Among 14 point defects in crystals that contain carbon, one with a change in volume per atom of 3.7 % is wanted. Results within 0.1 % count as a match. The change in volume per atom comes from r2SCAN+SOC calculations in the unnamed code, done for one candidate after another. For each candidate, the distance to the site's neighbours is already known from earlier work. The table shows these values.

\begin{tabular}{lrrr}
\hline
candidate & crystal structure & defect & mean distance to neighbours (Å) \\
\hline
TaC & rock salt & Cd-doped, cell of 54 atoms & 2.333 \\
Sc2C & CdI2 type & Hf-doped, cell of 27 atoms & 2.207 \\
Zr2TaSiC4 & P3m1 & P-doped, cell of 32 atoms & 1.950 \\
Ta4AlC3 & P6\_3/mmc & 12.5\% Ti & 2.196 \\
Y8C3N & R-3m & 3.12\% Hf & 2.208 \\
Nb2GaC & P6\_3/mmc & Ti-doped, cell of 32 atoms & 2.131 \\
WSi4C5 & R3m & Nb-doped, cell of 40 atoms & 2.143 \\
Ti3WC4 & R-3m & Zr-doped, cell of 32 atoms & 2.243 \\
TiC & rock salt & Ge-doped, cell of 54 atoms & 2.355 \\
Nb2AlMo2C3 & P6\_3/mmc & 16.7\% Cd & 3.038 \\
HfC & rock salt & Br-doped, cell of 32 atoms & 2.549 \\
TaW2Mo2C5 & P3m1 & 25\% Mn & 2.064 \\
GaMo2C & P6\_3/mmc & Zn-doped, cell of 32 atoms & 2.909 \\
Sc4C3 & I-43d & Y-doped, cell of 56 atoms & 2.382 \\
\hline
\end{tabular}

Earlier results for point defects in crystals that contain carbon show a trend. Those with a larger distance to the site's neighbours mostly have a larger change in volume per atom. We use this to guide the choice.

1. I started with Ge-doped TiC. The calculation gives 2.3 %.
2. The last result is below the target. So I looked for a larger distance to the site's neighbours. Br-doped HfC has a distance to the site's neighbours of 2.549 Å and gives 3.7 %.

The result lies within the tolerance. This crystal is the answer, found after two runs.